The biaxial strain in the (110) plane at which AlP (zinc blende) has an in-plane stress of 0.76 GPa (tolerance 0.20 GPa) is determined from a series of PBEsol calculations with VASP. Calculations are available only at -1, -0.5, +0.5 and +1 %.

Starting at -1 %, the value obtained is -1.76 GPa. The result is too low. The next setting, -0.5 %, was taken on the side indicated by the fact that more stretching needs more tensile stress. It gave -0.88 GPa. A straight line through the last two results puts the target near +0.43 %. At +0.5 %, the nearest setting available, the value is 0.87 GPa. The deviation from the target 0.76 GPa is within the tolerance, so the search stops here.